This search covers 11 crystals of two elements, and the aim is a maximum zone-centre phonon frequency without LO shift of 1234.38 cm⁻¹ within 30.00 cm⁻¹. Candidates are calculated one by one with r2SCAN in the unnamed plane-wave code. From earlier calculations, the mean nearest-neighbour distances of the candidates are as follows.

| candidate | structure | mean nearest-neighbour distance (Å) |
|---|---|---|
| VPt2 | Immm | 2.688 |
| Ti2O3 | R-3c | 2.013 |
| TiSn | NiAs type | 2.813 |
| Cu3As | ReO3 type | 2.265 |
| SiO2 | P2_1/c | 1.608 |
| Hf2N | CdI2 type | 2.258 |
| InCl | Cmcm | 2.815 |
| HfO2 | rutile | 2.087 |
| SrGe4 | I4/mmm | 2.789 |
| MgSe | P4_2/mnm | 2.555 |
| GeO2 | P6_222 | 1.728 |

The choice draws on earlier results for crystals of two elements: those with a larger mean nearest-neighbour distance mostly show a lower maximum zone-centre phonon frequency without LO shift.

1. A first calculation, for SrGe4, yields a maximum zone-centre phonon frequency without LO shift of 193.49 cm⁻¹.
2. Since the result is below the target, the next candidate has a smaller mean nearest-neighbour distance. The choice is SiO2 (1.608 Å), which gives 1249.36 cm⁻¹.

This crystal is the one the search was looking for, found after two runs.